Take 10 crystals that contain lead. We're looking for an effective electron mass of 0.24 mₑ, to within 0.02 mₑ. We compute one candidate at a time, with PBE in CP2K 2026.2. One thing to know: the crystal structures came from an earlier relaxation with PBEsol.

Here is what earlier calculations give for the minimum direct gap of each candidate.

| candidate | minimum direct gap (eV) |
|---|---|
| CsPbIBr2 (Amm2) | 1.62 |
| HfPbBi2O6 (Pmm2) | 1.10 |
| BaHf2PbO6 (Pmm2) | 3.79 |
| TiSnPb2O6 (I4/m) | 2.20 |
| Sr2TiPbO6 (Fm-3m) | 2.02 |
| Zr2SnPb3O9 (P4mm) | 2.55 |
| SrMgHfPbO6 (Pmm2) | 2.04 |
| HfAl2PbO6 (P4/mmm) | 3.03 |
| Mg2ZrPbO6 (Fm-3m) | 0.61 |
| ZrSn2PbO6 (Fm-3m) | 1.74 |

We look at earlier results for crystals that contain lead. Those with a larger minimum direct gap mostly show a larger effective electron mass. So we choose with that in mind.

For HfPbBi2O6, the effective electron mass is 0.67 mₑ. That's our starting point.

Above target. Next is Mg2ZrPbO6, whose minimum direct gap is smaller, at 0.61 eV. We get 0.23 mₑ.

So the answer is Mg2ZrPbO6, with 0.23 mₑ. We needed two runs to get there.